A target maximum zone-centre phonon frequency without LO shift among crystals of 5 elements

Candidates: 10 crystals of 5 elements. Target maximum zone-centre phonon frequency without LO shift: 1363.84 cm⁻¹, within 20.00 cm⁻¹. Method: SevenNet-0 in SevenNet 0.13.0, one candidate at a time. Earlier calculations supply the volume per atom for each candidate. The table below gives them.

| candidate | structure | volume per atom (Å³) |
|---|---|---|
| Ba4ZrHfNb2O12 | P4/mmm | 14.8 |
| LaInAg2Se2O2 | P4mm | 19.5 |
| MgZrCdGeO6 | R3 | 11.6 |
| SrCaNbSnO6 | P4mm | 13.9 |
| YSc3In2B3N9 | P31m | 11.3 |
| BaZrNbSnO6 | P4mm | 14.7 |
| Ba3Ca3AlBiO2 | P-4m2 | 28.7 |
| MgCu2SiSe2S2 | Fmm2 | 20.6 |
| LiEuHfWO6 | F-43m | 13.3 |
| RbLaTiNbO6 | F-43m | 13.0 |

Among crystals of 5 elements, a larger volume per atom mostly goes with a lower maximum zone-centre phonon frequency without LO shift. Earlier results show this. The choice of candidate follows it. The opening candidate, SrCaNbSnO6, yields 632.63 cm⁻¹. This undershoots. The search turns to MgZrCdGeO6, whose volume per atom is smaller at 11.6 Å³. The result is 701.87 cm⁻¹. That is too low. The next candidate has a smaller volume per atom: YSc3In2B3N9, at 11.3 Å³. It gives 1372.47 cm⁻¹. This is the crystal that was looked for. The search took three runs.